We search 9 crystals of space group I4_1/amd for a minimum direct gap of 2.221 eV. The tolerance is 0.100 eV. Candidates are calculated one at a time with r2SCAN in GPAW.

The following table lists the mean nearest-neighbour distance of the candidates. All values come from earlier calculations.

```
candidate  mean nearest-neighbour distance (Å)
YVSe4                                   2.3701
LuVO4                                   1.7962
GeO2                                    1.8718
ZrO2                                    2.0673
MgZnO2                                  2.1020
HfZnN2                                  2.1831
HfSiS4                                  2.2071
ZrS2                                    2.5411
SiGe2                                   2.4101
```

For crystals of space group I4_1/amd, mean nearest-neighbour distance and minimum direct gap tend to move in opposite directions. A larger mean nearest-neighbour distance mostly means a smaller minimum direct gap. This trend steers the search.

The search begins with ZrO2, which gives 4.708 eV.

Above the target, so we move to a larger mean nearest-neighbour distance. ZrS2 (2.5411 Å) yields 1.165 eV.

Drawing a straight line through the last two results gives about 2.3999 Å for the mean nearest-neighbour distance. Of those left, SiGe2 (2.4101 Å) is nearest: 0.733 eV.

The result for SiGe2 moved away from the target, against the rule of thumb. So the mean nearest-neighbour distance is not all that counts. The search continues. We are below the target. We pick a crystal with a smaller mean nearest-neighbour distance. That is HfZnN2, with 2.1831 Å, and it gives 2.231 eV.

This is the crystal we wanted. No further candidates are needed.